We want the strain normal to the plane of HfTa4W2C7 (R3m) to be -1.16 %, give or take 0.10 %. The setting we change is the biaxial strain in the (0001) plane. Each run is a PET-OMat-S calculation in UPET. The calculations can be done at -1.5, -0.75, +0.75 and +1.5 %. No other settings are available.

We start at -0.75 %. The result is 0.64 %.

The last value was too high. Since a crystal that is stretched in a plane usually gets thinner across it, the right move is toward +0.75 %. The result there is -0.58 %.

From the last two runs, a linear estimate puts the target at about +1.46 %. We take +1.5 %, the closest available. It gives -1.15 %.

This is close enough to the target of -1.16 %, and we stop after three runs.